## Tuning the density of MnFeAs (P-62m) by share of Fe replaced by Ru

The target is a density of 7.918 g/cm³ for MnFeAs (P-62m), with an accepted deviation of 0.030 g/cm³. The required share of Fe replaced by Ru is found from a series of SevenNet-l3i5 calculations in SevenNet. No setting other than 0, 33.3, 66.7 and 100 % can be used in a run.

Starting at 100 %, the first result is 8.587 g/cm³. The first run was made at the extreme setting of the range, and the value obtained there was too high. Only settings on one side remain, so 66.7 % is run next. It gives 8.392 g/cm³. To continue the change that moved the value toward the target, the next run is placed at 33.3 %. The result is 8.185 g/cm³. The value moved toward the target without reaching it. The setting is therefore advanced further, to 0 %, where 7.900 g/cm³ is obtained. The search therefore ends, the target of 7.918 g/cm³ having been reached within the tolerance after four runs. The setting at which exactly 7.918 g/cm³ would be reached is estimated at about 2.1 % by interpolating between the runs.

All runs described above are listed in the table below in the order in which they were carried out.

```
share replaced (%)  density (g/cm³)
100                           8.587
66.7                          8.392
33.3                          8.185
0                             7.900
```